The question here is at which biaxial strain in the (0001) plane the volume per atom of GaIn3Te4 (P3m1) reaches 34.137 Å³, within 0.060 Å³. We'll answer it with PBE+D3 calculations in VASP 6.6.1. Keep in mind that the choices are -3, -2, -1 and 0 %. We can't do a run at any other setting.

Our first run is at 0 %, and it comes out at 34.938 Å³. We know that stretching a crystal usually gives it more volume. With the current value too high, the sensible next step is -1 %, and that gives 34.571 Å³. If you draw a straight line through the last two points, it reaches the target near -2.2 %. So we go to -2 %, the closest available, and get 34.144 Å³. This result meets the target within the tolerance, and with three runs made, we're finished.